**Finding the strain along [0001] under uniaxial stress that gives Ge3Sn (P3m1) a target volume per atom**

Runs with LDA in VASP 6.6.1 are used to find the strain along [0001] under uniaxial stress at which the volume per atom of Ge3Sn (P3m1) equals 24.86 Å³ within 0.01 Å³. Calculations are available only at the following settings: -0.5, 0, +0.5 and +1 %.

The search begins at 0 %, with a result of 24.93 Å³. The value so far is too high. Since stretching a crystal usually gives it more volume, the next run moves to -0.5 %, which gives 24.86 Å³. That falls within the tolerance, which ends the search. It took two runs in total.